Target: lattice parameter a of 8.654 Å for Si4GeSnO12 (C2), within 0.030 Å. Setting to vary: pressure. Calculations with PBE in CP2K. Settings are limited to 0, 2, 4 and 8 GPa. Other values cannot be run.

First calculation at 0 GPa gives 8.958 Å. The result is too high. From physics, pressure usually shortens the lattice parameters. So the search goes to 2 GPa. It gives 8.796 Å. A line through the last two points hits the target near 3.8 GPa. Closest option is 4 GPa. Got 8.663 Å. This meets the target of 8.654 Å. Done after three runs.

All runs so far, in the order they were made:

```
pressure (GPa)  a (Å)
0               8.958
2               8.796
4               8.663
```